We search 10 crystals that contain hydrogen for one with a density of 5.9 g/cm³, within 0.3 g/cm³. Each candidate is calculated in turn with PBE in the unnamed code. We already know the mean atomic mass of all candidates. It is listed here.

```
candidate  structure  mean atomic mass (u)
Tl3H2           R-3m                123.03
Zn3H           Fm-3m                 49.29
LaTl3H6       P4/mmm                 75.81
BaHf3H2       I4/mmm                112.47
Al3H2         I4/mmm                 16.59
KH          P6_3/mmc                 20.05
Na2HgH4        F-43m                 35.80
Tl2H             R3m                136.59
Zn3BH3         P-6m2                 30.00
Hf3H4         I4/mmm                 77.07
```

Earlier results for crystals that contain hydrogen show that those with a higher mean atomic mass mostly have a higher density. This guides the choice of candidates.

1. We start with Zn3BH3, which gives 4.5 g/cm³.
2. That falls short. A crystal with a higher mean atomic mass is next, namely Zn3H at 49.29 u, giving 6.1 g/cm³.

So this is the crystal that matches the target of 5.9 g/cm³, and the search ends.